The target is a volume per atom of 12.61 Å³ for Li2TaNbO6 (Fm-3m), with a tolerance of 0.03 Å³. The setting varied is the pressure. Each run uses MACE-MPA-0 in MACE 0.3.16. Only the settings 0, 2.5, 5, 7.5 and 10 GPa were available for the runs.

At 5 GPa, the calculation yields 12.26 Å³.

The result so far is too low. It is known that pressure lowers the volume per atom. The next run therefore uses 0 GPa. It gives 12.59 Å³. The tolerance is met, and the search stops after two runs.